For AlAs (zinc blende), the biaxial strain in the (111) plane is sought at which the volume per atom equals 23.398 Å³ within a tolerance of 0.040 Å³. The calculations are done with PBE+D3 in Quantum ESPRESSO. A run may be performed at each of the settings -0.8, 0, +0.8 and +1.6 %, but at no other setting.

The search begins at 0 %, where the result is 23.144 Å³. With the value too low, the choice of the next setting follows from physics: stretching a crystal usually gives it more volume. The run at +0.8 % gives 23.422 Å³. This result is acceptable within the tolerance, which ends the search.